For Ta4NbC5 (R-3m), we look for the biaxial strain in the (0001) plane that gives a mean nearest-neighbour distance of 2.2412 Å (within 0.0010 Å). Calculations with SevenNet-0 in SevenNet 0.13.0 will tell us. The available settings are 0, +1, +2 and +3 %. No values in between can be computed here.

We start at 0 %. The result is 2.2357 Å. We are too low at the moment. Recall that stretching a crystal usually moves its atoms apart. This points us to +1 %, which gives 2.2418 Å. That meets the tolerance. No further runs are needed. Between the runs, interpolation places exactly 2.2412 Å near +0.90 %.